# Screening crystals of space group Cm for a target formation energy

Which of 14 crystals of space group Cm has a formation energy of -2.14 eV/atom, within 0.10 eV/atom? The candidates are calculated one by one with r2SCAN+D3(BJ)-ATM in the unnamed plane-wave code.

The mean nearest-neighbour distance of each candidate is known from earlier calculations and is listed below.

```
candidate     mean nearest-neighbour distance (Å)
ZrHfTi2O8                                  1.9055
AlGaIn4As6                                 2.5089
GaIn3Se4                                   2.5709
Sc2SiGeO7                                  1.7441
CaMg2ZnCd2O6                               2.0178
Al2SiGeO7                                  1.6942
Nb2Br7Cl                                   2.5193
B6PN5                                      1.5958
In3BiTe5Se                                 2.8825
AlGa3As2P2                                 2.3789
Mg2Zn3CdO6                                 1.9732
Zn3SeS2                                    2.3410
Sc2AlInN4                                  2.1545
YSc2AlN4                                   2.1368
```

The choice is guided by earlier results for crystals of space group Cm, in which those with a larger mean nearest-neighbour distance mostly also have a higher formation energy.

Starting with AlGa3As2P2, the calculation gives a formation energy of -0.53 eV/atom. As the value exceeds the target, the next candidate is chosen with a smaller mean nearest-neighbour distance. This is Al2SiGeO7 (1.6942 Å), which yields -2.80 eV/atom. A straight line through the last two results puts the target at a mean nearest-neighbour distance of about 1.8933 Å. ZrHfTi2O8 comes nearest among those left, at 1.9055 Å. It gives -3.52 eV/atom. Against the rule of thumb, ZrHfTi2O8 lies further from the target than the previous candidate. The mean nearest-neighbour distance alone therefore does not determine the result, and the search proceeds. With the value too low, Zn3SeS2 is chosen next for its larger mean nearest-neighbour distance of 2.3410 Å. Its result is -0.96 eV/atom. A straight line through the last two results puts the target at a mean nearest-neighbour distance of about 2.1403 Å. Of those left, YSc2AlN4 comes nearest (2.1368 Å), and it gives -1.85 eV/atom. A straight line through the last two results puts the target at a mean nearest-neighbour distance of about 2.0703 Å. Of the remaining candidates, CaMg2ZnCd2O6 comes nearest (2.0178 Å), and it gives -2.11 eV/atom. This identifies the crystal sought, after six runs.